Calculations with HSE06@PBE, performed in GPAW 26.7.0, were used to establish at which biaxial strain in the (0001) plane the band gap of MgGeN2 (R-3m) came to 3.45 eV within a tolerance of 0.03 eV. The atomic positions and cell shapes were taken from an earlier relaxation with PBEsol. The calculations were restricted to -1.5, 0, +1.5 and +3 %, and no other settings were available.

Starting at 0 %, the calculation gave a value of 3.61 eV. Being too high, the result called for a second run, since one run alone did not indicate the direction. At -1.5 %, the value was 3.76 eV. Drawing a straight line through the two most recent results gave an estimate of about +1.6 %. At +1.5 %, the nearest setting available, the value was 3.45 eV. This value satisfied the tolerance set for the target, and the search finished after three runs in total.